Take FeNiPdPt (Pmmm). We change its biaxial strain in the (010) plane until the Fermi velocity is 3.268 ×10⁵ m/s, within 0.002 ×10⁵ m/s. The calculations are PBEsol, done in FLEUR. There are runs at -1.5, -0.75, 0, +0.75 and +1.5 %. Those are the only settings we can use.

We start at +1.5 %. The result is 3.274 ×10⁵ m/s.

With the extreme setting yielding an excessive value in the first run, the remaining candidates all lie on a single side. The subsequent calculation at +0.75 % returns 3.268 ×10⁵ m/s.

This meets the target 3.268 ×10⁵ m/s within the tolerance. No more runs are needed.